This section determines the strain along [11-20] under uniaxial stress that brings the uniaxial stress of Bi2Te3 (R-3m) to -1.53 GPa within 0.20 GPa. The calculations use r2SCAN+rVV10 in the unnamed code. The setting must come from the list -3, -1.5, +1.5 and +3 %, as these are the only values at which a run is possible.

We begin at +3 % and obtain 1.42 GPa.

The value so far is too high. Since more stretching needs more tensile stress, the next run moves to -1.5 %, which gives -0.78 GPa.

A straight line through the last two runs reaches the target at about -3.0 %. The nearest available setting is -3 %, and it gives -1.63 GPa.

With this value inside the tolerance, the search stops. It takes three runs in all.